**Screening films with (100) faces that contain phosphorus for a specified work function**

The question is which of 13 films with (100) faces that contain phosphorus reaches a work function of 3.28 eV to within 0.04 eV. Candidates are calculated one after another with PBE in VASP.

The candidates and their mean nearest-neighbour distance, as obtained in earlier calculations, are set out below.

```
candidate       crystal structure                    film  mean nearest-neighbour distance (Å)
WP2(100)                     C2/m                   7.4 Å                                 2.43
W3P2N(100)                      –   9 Å, N at the surface                                 2.23
Ga2SbAsP2(100)               Imm2                   7.8 Å                                 2.47
ScCuP2(100)                P4/nmm                   7.2 Å                                 2.38
In5Bi3P2(100)                   –  12 Å, P at the surface                                 2.84
PdP2(100)                    C2/c                   8.8 Å                                 2.25
GaBP2(100)                  P-4m2                  12.3 Å                                 2.11
NaMnP(100)                 P4/nmm                   7.5 Å                                 2.50
TaNbP2(100)                  Imm2                   6.6 Å                                 2.48
LaNi2P2(100)               I4/mmm                   8.0 Å                                 2.36
VMnP(100)                  P4/nmm                   3.5 Å                                 2.39
BaNi2P2(100)               I4/mmm                   4.0 Å                                 2.35
LiNi2AgP2(100)                  –  8 Å, Ag at the surface                                 2.31
```

Earlier results for films with (100) faces that contain phosphorus show that those with a larger mean nearest-neighbour distance mostly have a smaller work function. This guides the choice of candidates.

First to be calculated is ScCuP2(100), with 4.20 eV. Since the value lies above the target, NaMnP(100) is chosen for its larger mean nearest-neighbour distance of 2.50 Å. Its result is 3.29 eV. This is the crystal that was sought, and the search ends.